**Searching crystals that contain sulfur for a target band gap**

We search 10 crystals that contain sulfur for a band gap of 5.17 eV within 0.09 eV, computing one candidate at a time with QSGW in VASP. A separate r2SCAN relaxation fixed the crystal structures before this step.

Here is the known mean atomic mass of each candidate.

| candidate | structure | mean atomic mass (u) |
|---|---|---|
| Mg2SeS | P-4m2 | 39.91 |
| CdS | zinc blende | 72.23 |
| LiGaS2 | I-42d | 35.20 |
| LiGaSeS | I2_12_12_1 | 46.92 |
| SiS2 | I-42d | 30.74 |
| Ca2SeS | P-4m2 | 47.80 |
| LiInS2 | I-42d | 46.47 |
| LiYS2 | I-42d | 39.99 |
| CaCu2SiSeS3 | Cm | 46.30 |
| LiAlS2 | I-42d | 24.51 |

We pick candidates with a simple rule that holds for crystals that contain sulfur: a higher mean atomic mass usually comes with a smaller band gap.

The search begins with LiGaS2. The calculation yields a band gap of 5.37 eV. The result lies above the target. You move to a higher mean atomic mass and pick Mg2SeS (39.91 u), which yields 5.14 eV. The value is close enough to 5.17 eV, so this crystal is the answer.